Task: among 11 crystals that contain germanium, find one with a band gap of 0.835 eV, within 0.200 eV. The band gap is calculated one candidate at a time with LDA in CP2K 2026.2. Before these calculations, all structures had been relaxed with PBEsol. For all candidates, the mean atomic mass is available beforehand:

| candidate | structure | mean atomic mass (u) |
|---|---|---|
| ZnGeO3 | R-3 | 37 |
| Mg2GeS2O2 | Cm | 31 |
| Cs2GeSnBr6 | P4/mmm | 94 |
| TiVSi2Ge2 | C2 | 50 |
| Si5GeN8 | Cc | 23 |
| ZrGeO4 | I4_1/a | 38 |
| TiGe2 | Fddd | 64 |
| La2NiGeO6 | P4/mmm | 51 |
| Zn3In2GeO8 | Cm | 45 |
| Ni2SiGe | Pmn2_1 | 55 |
| Ge5Te2Se2S | Cm | 81 |

Among crystals that contain germanium, those with a higher mean atomic mass mostly have a smaller band gap, according to earlier results. The choice follows that.

Starting with La2NiGeO6 gives 0.000 eV.

The last result is below the target, so the search moves to a lower mean atomic mass. ZrGeO4, with 38 u, gives 3.801 eV.

A straight line through the last two results puts the target at a mean atomic mass of about 48 u. Closest among those left is TiVSi2Ge2 (50 u), which gives 0.000 eV.

Linear estimate from the last two results: a mean atomic mass near 47 u. Of the remaining candidates, Zn3In2GeO8, at 45 u, comes nearest. Result: 0.749 eV.

This is the crystal that was looked for.